At which share of Si replaced by Ti does the band gap of SiO2 (P3_121) come to 3.946 eV, within 0.100 eV? Calculations with PBE, run in Quantum ESPRESSO 7.5, are used to find out. Results can only be obtained for 0, 33.3, 66.7 and 100 %.

The first run, at 33.3 %, gives 4.163 eV. Too high, but with only one point the direction is unclear. A second run at 100 % gives 3.368 eV. A straight line through the last two runs reaches the target at about 52 %. The nearest available setting is 66.7 %, which gives 3.596 eV. No available setting reaches 3.946 eV within the tolerance. The adjacent settings 33.3 % and 66.7 % give results on either side of it. Setting 33.3 % is the closer, with 4.163 eV, and a linear estimate between the two gives about 46 %.

Each calculation mentioned above appears in the following table, ordered as it was run.

```
share replaced (%)  band gap (eV)
33.3                        4.163
100                         3.368
66.7                        3.596
```